## A crystal of specified longitudinal speed of sound from crystals of space group P-4m2 that contain arsenic

SevenNet-0 calculations in SevenNet 0.13.0, one candidate at a time, seek a longitudinal speed of sound of 3.660 km/s (within 0.100 km/s) among 10 crystals of space group P-4m2 that contain arsenic.

Earlier calculations provide the volume per atom of every candidate, listed below.

```
candidate   volume per atom (Å³)
Mg2CuAgAs2                  18.1
B2SbAs                      16.1
Ga2SbAs                     26.7
In2SbAs                     33.0
In2BiAs                     34.7
Al2SbAs                     26.5
AlInAs2                     26.5
Al2AsP                      22.1
Ga2AsP                      22.1
B2AsP                       12.8
```

In earlier results for crystals of space group P-4m2 that contain arsenic, the longitudinal speed of sound is mostly lower where the volume per atom is larger. Candidates are chosen accordingly.

The search starts with AlInAs2, whose longitudinal speed of sound comes out as 4.292 km/s. This is too high, so a crystal with a larger volume per atom comes next: Ga2SbAs, with 26.7 Å³. It gives 3.651 km/s. The value falls inside the tolerance, so the search stops with this crystal.